The task is to find which of 15 crystals that contain arsenic has a minimum direct gap of 1.6 eV, within 0.1 eV. The minimum direct gap is calculated for one candidate at a time with PBEsol in Quantum ESPRESSO. The relaxation of the structures was carried out with PBE, before the calculations reported here.

The table below lists the mean atomic mass of each candidate, which is already known.

\begin{tabular}{lr}
\hline
candidate & mean atomic mass (u) \\
\hline
B3SbAsP (P3m1) & 43.3 \\
Al2GaSb2As (Pm) & 73.7 \\
CaMgAsI (Pmm2) & 66.6 \\
Al3SbAsP (Cm) & 51.4 \\
AlIn2As2P (I-4m2) & 72.9 \\
AlGaInAs3 (Cm) & 72.7 \\
AlGa5As6 (P3m1) & 68.8 \\
SiSbAsO7 (P6\_3) & 33.7 \\
KCa4AsO3 (P-6m2) & 35.8 \\
AlGa4As5 (R3m) & 68.0 \\
Ga5As2P3 (I-4m2) & 59.1 \\
Al2In4As3P3 (P3m1) & 69.2 \\
CaCdAsI (Pmm2) & 88.6 \\
Al4Sb3As (P3m1) & 68.5 \\
Ga4As3P (R3m) & 66.8 \\
\hline
\end{tabular}

The search is guided by a trend seen in earlier results for crystals that contain arsenic. Those with a higher mean atomic mass mostly have a smaller minimum direct gap.

We start with AlGaInAs3, which gives 0.2 eV.

That is too low, so the next candidate has a lower mean atomic mass: KCa4AsO3, with 35.8 u. It gives 1.6 eV.

This crystal therefore meets the target of 1.6 eV, and the search is complete after two runs.